Which of 11 crystals that contain sulfur has a band gap of 1.457 eV? A deviation of up to 0.060 eV is accepted. The band gap is computed with PW91 in Quantum ESPRESSO 7.5, for one crystal after another. The crystal structures were relaxed beforehand with r2SCAN.

For all candidates, the mean atomic mass is known in advance. It is listed in the following table.

\begin{tabular}{lrr}
\hline
candidate & structure & mean atomic mass (u) \\
\hline
Tl3AsSeS2 & Cm & 118.74 \\
SnS2 & I-42d & 60.94 \\
Ba2AuSbS4 & Pmmm & 90.20 \\
ZnBeTeS & Cm & 58.51 \\
Cd2SeS & P3m1 & 83.96 \\
K2S & antifluorite & 36.75 \\
Tl3AsSe2S & Cm & 125.44 \\
Cd6TeSe4S & Cm & 95.83 \\
Tl3AsS3 & R3m & 112.03 \\
Pb2TeS & P4/nmm & 143.51 \\
Cd3Se2S & Cmc2\_1 & 87.87 \\
\hline
\end{tabular}

Among crystals that contain sulfur, a higher mean atomic mass mostly goes with a smaller band gap. The search uses this to choose the next candidate.

The search starts with Cd6TeSe4S. The result is 0.348 eV. The value is too low. K2S is calculated next, because its mean atomic mass of 36.75 u is lower. The result is 2.394 eV. The last two results define a straight line in mean atomic mass. This line meets the target near 63.81 u. SnS2 is nearest to that, at 60.94 u, and gives 1.926 eV. The linear estimate through the last two points is a mean atomic mass of about 85.18 u. No remaining candidate matches it exactly. Cd2SeS is nearest, at 83.96 u, and gives 0.639 eV. The search ends without a match. The results so far and the search rule place the wanted mean atomic mass between 60.94 u and 83.96 u. None of the untried candidates has a value in that range. The closest result was for SnS2, with 1.926 eV.